Searching crystals that contain silicon for a target shear modulus

Below, 13 crystals that contain silicon are examined one at a time until one has a shear modulus within 3 GPa of 14 GPa. Each shear modulus is calculated with MACE-MPA-0 in MACE. Earlier calculations provide the volume per atom for all candidates. They are collected here.

| candidate | volume per atom (Å³) |
|---|---|
| Si3Ge2O10 (C2) | 22.1 |
| Cu2SiGeAs2S2 (R3m) | 20.1 |
| Cr2AlSi (P6_3/mmc) | 12.4 |
| Co2Pt2Si3Ge (Pm) | 13.8 |
| Zr2HfNiSi4 (Pm) | 16.3 |
| CoNiPdSi6 (Imm2) | 14.1 |
| SiGeCSO (Cc) | 17.1 |
| TiTaSi2 (Pmm2) | 15.2 |
| TiNbSi4 (I4/mmm) | 16.5 |
| Si3Ge3SnC (Amm2) | 20.1 |
| Cu2Si (P-62m) | 12.3 |
| Pd3PtSi4 (R3) | 14.3 |
| Ge2SiN4 (spinel) | 9.6 |

For crystals that contain silicon, earlier results suggest that a larger volume per atom usually comes with a lower shear modulus, and the search follows this.

We start with Cr2AlSi. Its shear modulus is 46 GPa.

Since the result exceeds the target, the next choice is Pd3PtSi4, whose volume per atom of 14.3 Å³ is larger. It yields 14 GPa.

This crystal is the one the search was for. It took two runs to find it.